What we set out to find was the strain along [11-20] under uniaxial stress that brought the band gap of GaP (wurtzite) to 2.59 eV within 0.02 eV, using PBE0@PBE calculations in GPAW. Before any of this, the crystal structures had been relaxed with PBEsol. Only the settings 0, +0.8, +1.6 and +2.4 % are admissible for the calculations.

We started at +2.4 % and got 2.47 eV.

That first run, at the outermost setting, gave a value that was too low. Nothing lay past it, so we went the other way to +0.8 %, and the result was 2.72 eV.

From the last two runs, a linear estimate gave about +1.63 %. We could not run exactly there, so we took +1.6 % and got 2.59 eV.

This was close enough to 2.59 eV, so no further runs were needed.